The density of Zr2HfCN2 (C2/m) as a function of biaxial strain in the (001) plane: locating a target value

We look for the biaxial strain in the (001) plane that brings the density of Zr2HfCN2 (C2/m) to 9.245 g/cm³, allowing a tolerance of 0.010 g/cm³. The calculations use PBEsol in Quantum ESPRESSO. Since calculations could be done at -0.5, 0, +0.5 and +1 % only, the question must be answered among these values.

We begin at 0 % and obtain 9.271 g/cm³. With the value too high, the relevant fact is that stretching a crystal usually lowers its density. Accordingly the next run uses +0.5 %, giving 9.210 g/cm³. Neither 0 % nor +0.5 % gives a result within the tolerance, although 9.245 g/cm³ lies between their results and the two are adjacent settings. The best we can report is 0 %, with 9.271 g/cm³. A linear estimate places the target near +0.21 %.